This search looks for the biaxial strain in the (001) plane that brings the volume per atom of Ni2Cu3Ag (Pm) to 12.096 Å³ (tolerance 0.030 Å³). Calculations use PBEsol in SIESTA. The available settings are limited to -1.2, 0, +1.2 and +2.4 %, and the answer must be sought among these.

We started at 0 % and got 11.901 Å³. With the value too low and knowing that stretching a crystal usually gives it more volume, we step over to +2.4 %. That run gives 12.266 Å³. From a straight line through the two latest results, the target should be near +1.3 %. At +1.2 %, the closest option, the result is 12.085 Å³. Close enough to 12.096 Å³, so we're done.